The aim is to find, among 14 crystals that contain gallium, one with a bulk modulus of 77.3 GPa to within 1.0 GPa. Each candidate was calculated in turn with PBE+D3 in GPAW 26.7.0. For each candidate, the mean nearest-neighbour distance from earlier calculations is as follows:

```
candidate    structure  mean nearest-neighbour distance (Å)
GaIn3As4         P-43m                               2.5616
Ga3InAs4         P-43m                               2.5114
GaAs          wurtzite                               2.4777
GaAs         NiAs type                               2.6860
GaInAs2          P-4m2                               2.5373
AlGaSbAs          P3m1                               2.5337
Al2GaAs3          Imm2                               2.4699
Ga4Te3S           P3m1                               2.5326
GaSb          wurtzite                               2.6672
GaAs       zinc blende                               2.4804
Al2GaP3           Imm2                               2.3742
GaP               R-3m                               2.3106
Al2GaAsP2         Imm2                               2.3909
GaP        zinc blende                               2.3867
```

Going by earlier results for crystals that contain gallium, candidates with a larger mean nearest-neighbour distance should mostly have a lower bulk modulus, so the choice is made on that basis. The search starts with Ga4Te3S, giving 26.4 GPa. Since the value falls short, we chose GaP (R-3m), with a smaller mean nearest-neighbour distance of 2.3106 Å, and obtained 76.7 GPa. This crystal matches the target of 77.3 GPa, and the search stops.